# Selection of crystals of space group P3m1 that contain carbon by elastic constant C11

The question was which of 8 crystals of space group P3m1 that contain carbon had an elastic constant C11 of 419.79 GPa, within 3.00 GPa. The elastic constant C11 was calculated for one candidate at a time with PET-OMAD-S+D3(BJ) in UPET. Earlier calculations had given the formation energy for each candidate, listed in the table below.

| candidate | formation energy (eV/atom) |
|---|---|
| TiSi3C4 | -0.184 |
| Si2SnC3 | 0.175 |
| Si5PbC6 | 0.129 |
| Si4SnC5 | 0.004 |
| Hf2Si3C5 | -0.100 |
| Si5SnC6 | -0.048 |
| Si5GeC6 | -0.195 |
| SiSnC2 | 0.360 |

For crystals of space group P3m1 that contain carbon, earlier results indicated that the elastic constant C11 was mostly lower where the formation energy was higher. This rule guided the search.

The first candidate was Si5PbC6, whose elastic constant C11 came out as 402.63 GPa.

To raise the value, Si4SnC5 was calculated next, its formation energy being 0.004 eV/atom and thus lower. The result was 419.01 GPa.

As this crystal met the target of 419.79 GPa, it was taken as the result of the search.